Crystals of three elements: identification of a crystal with a specified Debye temperature

The search covers 10 crystals of three elements, with the aim of finding a Debye temperature of 179.40 K (tolerance 10.00 K). Candidates were calculated one after another with PBE in CP2K 2026.2. The mean atomic mass of each candidate, known beforehand, is listed below.

```
candidate  structure  mean atomic mass (u)
LaScO3         P-6m2                 46.37
HfNbN2        P4/mmm                 74.85
Al4BiP3         Amm2                 51.23
LaSn2Pb       P4/mmm                145.88
ZrHfC2        P4/mmm                 73.43
LaIn2Sn       P4/mmm                121.81
Ge2Se3S           C2                 69.04
Y2Te2O         P-6m2                 89.80
CdSnAs2        I-42d                 95.24
CaWO4       I4_1/amd                 47.99
```

For crystals of three elements, earlier results indicate that the Debye temperature tends to be lower when the mean atomic mass is higher. This was used to select the next candidate.

1. The calculation for Al4BiP3, taken first, yields 377.19 K.
2. The value lies above the target. CdSnAs2, whose mean atomic mass is higher at 95.24 u, was calculated next and gives 218.79 K.
3. The result is too high. The next candidate, LaIn2Sn, has a higher mean atomic mass (121.81 u) and gives 200.81 K.
4. This is above the target, so a crystal with a higher mean atomic mass was chosen next: LaSn2Pb, whose mean atomic mass is 145.88 u. It gives 174.87 K.

This crystal is the one sought, and the search ends after four runs.